We seek the biaxial strain in the (001) plane that brings the in-plane stress of ZrHfN2 (Pmmn) to 7.9 GPa, within 1.0 GPa, using PBE calculations in VASP 6.6.1. The admissible settings are -2, -1, +1 and +2 %, and no others.

At -1 %, the first run gives -5.9 GPa. The value so far is too low. Since more stretching needs more tensile stress, the next setting is +1 %, on the side this indicates. It gives 5.3 GPa. Continuing in the same direction, to +2 %: 10.2 GPa. No setting meets the target. The neighbouring settings +1 % and +2 % give results on either side of 7.9 GPa, but neither lies within the tolerance. The closer is +2 %, with 10.2 GPa. Linear interpolation between the two results reaches the target at about +1.5 %.